This run series determines the biaxial strain in the (0001) plane at which the minimum direct gap of WSe2 (P6_3/mmc) reaches 1.327 eV, within 0.010 eV. Each run is an LDA calculation in Quantum ESPRESSO 7.5. Before these calculations, the structures had been relaxed with rev-vdW-DF2. The available settings are limited to -0.75, 0, +0.75 and +1.5 %.

A first calculation is made at 0 %. It returns 1.503 eV. The value is too high. One run is not enough to know which way to go. A second run at +1.5 % provides this. It gives 1.330 eV. The result matches the target of 1.327 eV within the tolerance. No further runs are needed.